# Finding the share of Br replaced by Cl that gives Cs4NbBiBr12 (R-3m) the wanted volume per atom

I want to know at what share of Br replaced by Cl the volume per atom of Cs4NbBiBr12 (R-3m) comes to 37.194 Å³, within 0.200 Å³, and I determine this from PBE calculations run in the unnamed code. My runs are limited to 0, 25, 66.7, 75 and 100 %.

My first setting was 25 %, which gives 40.693 Å³. This is above the target, but one run alone does not show the trend. The second run, at 66.7 %, gives 38.978 Å³.

Closer, but still short of the target. Going further, to 100 %, gives 37.292 Å³. That meets the target within tolerance. I ended the search after three runs.